Calculations with PBE in VASP are used to find a suitable biaxial strain in the (0001) plane for Ba2TiVS6 (P-3m1). The target is a mean nearest-neighbour distance of 2.593 Å. The tolerance is 0.001 Å. Runs are possible only at the following settings: -2, -1, 0, +1 and +2 %.

The search starts at 0 %. The result is 2.589 Å.
The value so far is too low. Since stretching a crystal usually moves its atoms apart, the next setting is taken from the side this points to. That setting is +1 %. It gives 2.593 Å.
This meets the tolerance. The workflow ends the search.